# Screening crystals of space group P4/mmm by formation energy

This search runs through 12 crystals of space group P4/mmm one by one. It stops at a formation energy of -1.7408 eV/atom, within 0.1000 eV/atom. All calculations use PBEsol in VASP. Each candidate's mean atomic mass is listed below. No calculation is needed for it.

```
candidate  mean atomic mass (u)
Ba2YAg3O6                 65.26
TiCdSO2                   44.87
LaYP2                     72.44
Ba2TaPbO6                 75.88
PdRu                     103.75
SrCaO2                    39.92
NaYSi2O6                  26.41
Ca6P2TeC                  44.20
TaNb2Mo3                 109.10
FeCo7                     58.55
KYZr2O6                   40.64
NbCo2Pt                  101.46
```

Earlier results for crystals of space group P4/mmm show a trend. Those with a higher mean atomic mass mostly have a higher formation energy. This guides the choice. The opening candidate, NaYSi2O6, yields -2.8768 eV/atom. The value lies below the target. A candidate with a higher mean atomic mass is needed. TiCdSO2, at 44.87 u, gives -1.7589 eV/atom. The result for TiCdSO2 is -1.7589 eV/atom, which meets the target. The search is done.